In this part we want to find the share of P replaced by As at which the volume per atom of SnP (rock salt) reaches 21.6 Å³, within 0.1 Å³. To answer this we ran calculations with PBEsol in VASP 6.6.1. The calculations could be done at 0, 25, 50, 75 and 100 % only.

We started at 50 % and got 22.2 Å³. Since this is too high and we do not yet know which way the value changes, we also ran 100 %, which gives 23.3 Å³. A linear estimate based on the last two runs gives about 23 %. We ran 25 %, as close to that as possible, and obtained 21.6 Å³. This meets the target of 21.6 Å³ within the tolerance, which ends the search.

The table below lists all the runs described above, in the order in which they were made.

```
share replaced (%)  volume per atom (Å³)
50                                  22.2
100                                 23.3
25                                  21.6
```